Mean nearest-neighbour distance of Zr2Cu (I4/mmm) as a function of thickness of a film with (001) faces

Calculations with r2SCAN in the unnamed code are used to find a suitable thickness of a film with (001) faces for Zr2Cu (I4/mmm). The target is a mean nearest-neighbour distance of 2.816 Å. The tolerance is 0.004 Å. Only the settings 5.5, 11, 16.6 and 22.1 Å are available for runs.

The first run is at 16.6 Å. It gives 2.833 Å.

The first value exceeds the target. To find the direction, a second run is made at 5.5 Å. Its result is 2.758 Å.

Since the target lies between the values at 5.5 Å and 16.6 Å, the search narrows to that range. The next setting is 11 Å. It gives 2.816 Å.

This value lies within the tolerance. The search is complete after three runs.